Finding the biaxial strain in the (0001) plane at which Mo2Se3S (P3m1) has a desired in-plane stress

The aim was to find the biaxial strain in the (0001) plane at which Mo2Se3S (P3m1) attained an in-plane stress of -3.867 GPa within 0.400 GPa. Calculations were performed with PBE+D3(BJ) in GPAW 26.7.0. Only the settings -1.5, -0.75, +0.75 and +1.5 % were available for the calculations.

The starting point was +0.75 %, with a result of 1.651 GPa. The value obtained so far was too high. Since more stretching needs more tensile stress, the search moved to -0.75 %, which gave -1.885 GPa. Drawing a straight line through the last two points gave an estimate of about -1.59 %. The nearest available setting was -1.5 %, which gave -3.804 GPa. This met the target of -3.867 GPa within the tolerance, completing the search after three runs.